The aim is to identify which of 11 crystals that contain titanium has a maximum atomic spin moment of 0.77 μB, within 0.05 μB. The maximum atomic spin moment is calculated for one candidate at a time with PBEsol in SIESTA. All structures were relaxed beforehand with PBE, and these geometries were kept for the present calculations.

For each candidate, the density of states near the Fermi level has been obtained in earlier calculations. These values are listed here.

```
candidate,structure,DOS within 0.2 eV of the Fermi level (states/eV per atom)
TiN,WC type,0.689
TiCo2,cubic Laves,1.429
ZrTiCu2,P4/mmm,1.502
La2TiVO6,P4/mmm,0.461
TiVMnCo,P4mm,0.903
KTiS2,R-3m,0.469
TiNbO4,P-4m2,0.672
La2ScTiO6,P4/mmm,0.477
ZrTi2PbO6,P4/mmm,0.706
Ti2Cr2MoN5,R3m,0.354
TiIn,CsCl type,1.582
```

The choice of candidates is guided by earlier results for crystals that contain titanium, in which a higher density of states near the Fermi level mostly goes with a smaller maximum atomic spin moment.

Starting with TiNbO4, a value of 0.47 μB was obtained. To bring the value up, the next pick had a lower density of states near the Fermi level. It was KTiS2, whose density of states near the Fermi level was 0.469 states/eV per atom, and the result was 0.80 μB. The value falls within the tolerance, so the search was stopped at this crystal.